At which share of La replaced by Y does the band gap of LaAlO3 (cubic perovskite) reach 3.287 eV, within 0.030 eV? We answer this with a series of PBEsol calculations in the unnamed plane-wave code. Runs were possible at 0, 25, 50, 75 and 100 % and at no other settings, which limits the question to these points.

At 50 %, the initial run gives 3.093 eV. The result lies below the target, and with only one run the direction is unknown, so a second run follows at 100 %, giving 2.814 eV. Following a linear estimate of about 15 % from the last two runs, we take the closest available setting, 25 %, which gives 3.275 eV. That is close enough to the target of 3.287 eV, and the search is complete after three runs.